This search fixes the strain along [100] under uniaxial stress for which Al2NiCuRu2 (P4mm) reaches a uniaxial stress of -1.0 GPa, give or take 0.2 GPa. Calculations: PBEsol, VASP 6.6.1. The setup allows runs at -1, -0.5, +0.5 and +1 % and at no other settings.

We begin with +0.5 %, which yields 0.7 GPa. So far the value is too high, and more stretching needs more tensile stress. This points to -1 % as the next setting. It gives -1.5 GPa. Drawing a straight line through the last two points puts the target near -0.66 %. At -0.5 %, the nearest option, we obtain -0.7 GPa. Between the neighbouring settings -1 % and -0.5 %, the result passes -1.0 GPa, but neither run lands within the tolerance. The closest setting is -0.5 % with -0.7 GPa. A linear estimate places the target at roughly -0.69 %.